The question addressed was at what strain along [110] under uniaxial stress the band gap of MgSiN2 (I-42d) would be 4.88 eV, with a tolerance of 0.01 eV. It was answered by a series of HSE06@PBE calculations in GPAW 26.7.0. The calculations used structures that had previously been relaxed with PBEsol. The calculations were restricted to 0, +1, +2 and +3 %, and no other settings were available.

The search began at 0 %, where the result was 4.79 eV. Because the opening run sat at an extreme of the range and its result fell short of the target, the search continued from the one side left open. Setting +2 % was tried next and yielded 4.84 eV. Drawing a straight line through the two most recent results gave an estimate of about +3.6 %. At +3 %, the nearest setting available, the value was 4.88 eV. This value satisfied the tolerance set for the target, and the search finished after three runs in total.